Among 11 crystals that contain sodium, I wanted to find one with a mean nearest-neighbour distance of 2.58 Å, allowing 0.04 Å. Rather than calculating all of them, I computed the mean nearest-neighbour distance with PBE in GPAW for one candidate after another. I list here the mean atomic mass of the candidates, a quantity already available for all of them.

```
candidate,structure,mean atomic mass (u)
Na3HfF8,Cmcm,33
NaAgS,Pnma,54
NaAgPdH4,P4_2/mmc,34
Na2LiGa3Se3S3,P31m,50
NaCuH2Se2,Pccm,41
NaZnH3,cubic perovskite,18
KNaGeAs2,C2,57
NaO,P-62m,19
Na2MnZnO4,P-6m2,29
NaSnBr2Cl,P4/mmm,67
Na3AgO,Pm-3m,39
```

Among crystals that contain sodium, a higher mean atomic mass has mostly gone together with a larger mean nearest-neighbour distance in earlier results, and I let this guide my choice.

The first candidate is Na3AgO, with a mean nearest-neighbour distance of 2.53 Å. Since the value falls short of the target, the next candidate should have a higher mean atomic mass. I chose NaCuH2Se2 (41 u) and obtained 1.91 Å. The result for NaCuH2Se2 moved away from the target, contrary to the rule of thumb, so the mean atomic mass is evidently not all that matters. I continue the search nonetheless. As the value is too low, I went on to NaSnBr2Cl, whose mean atomic mass of 67 u is higher. The calculation gives 3.07 Å. A straight line through the last two results puts the target at a mean atomic mass of about 56 u. Of the remaining candidates, KNaGeAs2 comes nearest, at 57 u, and it gives 2.79 Å. The straight line through the previous two points meets the target at a mean atomic mass near 50 u. I chose Na2LiGa3Se3S3, at 50 u, as the nearest remaining candidate and found 2.61 Å. This is the crystal I was looking for, so the search ends here, after five runs.